Problem: find a crystal among 11 films that contain aluminium with an electron affinity of 5.180 eV, within 0.080 eV. Method: calculate the electron affinity with SCAN in GPAW, candidate by candidate. All crystal structures had first been relaxed with PBEsol, and the calculations start from these. Earlier calculations give the band gap of each candidate, as listed in the table below.

| candidate | crystal structure | film | band gap (eV) |
|---|---|---|---|
| AlGaB2N4(010) | Cm | 7.1 Å | 2.43 |
| Al2GaAsP2(11-20) | P3m1 | 3.9 Å | 2.27 |
| AlGaSbP(11-20) | P3m1 | 12.3 Å | 0.93 |
| Al3As2P(010) | Cc | 6.0 Å | 0.40 |
| Al2GaAs3(11-20) | P3m1 | 8.0 Å | 1.32 |
| AlBPN(11-20) | R3m | 9.5 Å | 1.35 |
| AlGaInAs3(100) | Imm2 | 8.2 Å | 1.19 |
| AlGa2As2P(11-20) | P3m1 | 7.9 Å | 1.33 |
| Al2InAs3(100) | I-4m2 | 8.2 Å | 1.25 |
| GaAlN2(11-20) | P3m1 | 9.4 Å | 2.82 |
| AlP(110) | zinc blende | 5.8 Å | 0.58 |

For films that contain aluminium, earlier results show that band gap and electron affinity mostly move in opposite directions: a larger band gap usually means a smaller electron affinity. The choice follows from this. The search starts with Al2GaAs3(11-20), which gives 4.168 eV. Since the value is too low, we choose Al3As2P(010), whose band gap is smaller, at 0.40 eV. Its result is 5.164 eV. This crystal meets the target of 5.180 eV within the tolerance, so it is the one we wanted.